This entry determines, by calculations with PET-OMAD-S in UPET, the pressure that brings the lattice parameter c of Nb3Mo3C4 (P4mm) to 12.4044 Å within 0.0060 Å. Results can be obtained at 0, 2.5, 5 and 7.5 GPa and at no other setting.

The initial run is made at 0 GPa and gives 12.5160 Å. The search has so far produced a value that is too high. Because pressure usually shortens the lattice parameters, it proceeds to 2.5 GPa, where the result is 12.4761 Å. From the last two runs, a linear estimate puts the target at about 7.0 GPa. At 7.5 GPa, the nearest setting to this, the result is 12.4033 Å. The result meets the target within the tolerance, and the search stops here, after three runs.